This search goes through 8 crystals of space group Pm-3m one at a time, calculating the volume per atom with PBE in the unnamed code, until one reaches 10.58 Å³ within 0.70 Å³. For guidance, the known mean atomic mass of each candidate:

```
candidate  mean atomic mass (u)
SrSn3Te4                 119.27
Eu3CdO4                   79.04
Na3TlTe3                  93.74
Sb                       121.76
Sc3InC                    52.34
Se                        78.97
Fe4C                      47.08
Mn3GaP                    53.10
```

Previous results suggest that, for crystals of space group Pm-3m, the volume per atom is mostly larger where the mean atomic mass is higher. Candidates are picked with this in mind. A first run on Na3TlTe3 returns a volume per atom of 35.92 Å³. As the result is above the target, the next candidate should have a lower mean atomic mass. Fe4C, at 47.08 u, comes out at 10.63 Å³. That is the one. Two runs in all.